A target band gap of 4.235 eV, with a tolerance of 0.020 eV, is set for Zr3HfO8 (P-4m2). The required biaxial strain in the (001) plane is located by calculations with AM05 in SIESTA. The calculations were performed on structures relaxed in advance with PBE. The available settings are limited to -4.5, -3, -1.5 and 0 %.

A value of 3.982 eV results from the initial run at 0 %. -3 % was chosen next and gave 4.193 eV. It was selected because the first run, made at an extreme setting, gave a value that was too low, which leaves only the settings on one side. The direction of the last step was correct, though not sufficient. At -4.5 %, further along, 4.298 eV is obtained. Neither -4.5 % nor -3 % gives a result within the tolerance, although the target of 4.235 eV lies between them and no setting exists between the two. The best of them is -3 %, at 4.193 eV. A straight line between their results meets 4.235 eV at about -3.6 %.